### Identifying which of the crystals that contain sulfur meets a set density

Among 9 crystals that contain sulfur, a crystal with a density of 3.5 g/cm³, within 0.1 g/cm³, was sought. Candidates were calculated one after another using PBE in VASP.

The candidates and their known mean atomic mass were as follows.

```
candidate,structure,mean atomic mass (u)
ZnS,rock salt,48.7
InSbSeS2,P3m1,75.9
BeCd2S3,P6/mmm,55.0
NbW2S4,C2/m,84.1
Ga2SiS,R3m,49.9
Tb4S,I4/mmm,133.6
Cd3SnS4,R-3m,73.0
Mg4CdS3,Pm-3m,38.2
Sn2TeS,P6_3/mmc,99.3
```

Among crystals that contain sulfur, a higher mean atomic mass had mostly gone with a higher density in earlier results, and the choice was guided by this. The first calculation, for NbW2S4, gave 8.4 g/cm³. The value was too high. The search moved to a lower mean atomic mass with Mg4CdS3 (38.2 u), which gave 3.2 g/cm³. A straight line through the last two results put the target at a mean atomic mass of about 40.8 u. Of the remaining candidates, ZnS came nearest, with 48.7 u, and it gave 4.9 g/cm³. The search ended without a match. Based on the results so far and the rule that guided the search, the wanted crystal was expected to have a mean atomic mass between 38.2 u and 48.7 u, but none of the untried candidates fell in that range. The closest result was that of Mg4CdS3, at 3.2 g/cm³.